### Biaxial strain in the (001) plane as a control on the strain normal to the plane of ZrSO (P4/nmm)

For ZrSO (P4/nmm), we search for the biaxial strain in the (001) plane that yields a strain normal to the plane of 0.7 % within 0.1 %, running PET-OMat-S calculations in UPET. Only the settings -1.5, -0.75, +0.75 and +1.5 % enter the calculations, so the answer must come from among them.

We begin at -1.5 % and obtain 1.3 %.

The search now has a value that is too high. Because a crystal that is stretched in a plane usually gets thinner across it, it turns to +0.75 %, and this run produces -0.6 %.

From the last two runs, a linear estimate gives about -0.79 %. The nearest setting we can use is -0.75 %, which yields 0.7 %.

This meets the target of 0.7 % within the tolerance, so no further runs are needed.

The table below lists every run described above, in the order in which it was made.

```
strain (%)	normal strain (%)
-1.5	1.3
0.75	-0.6
-0.75	0.7
```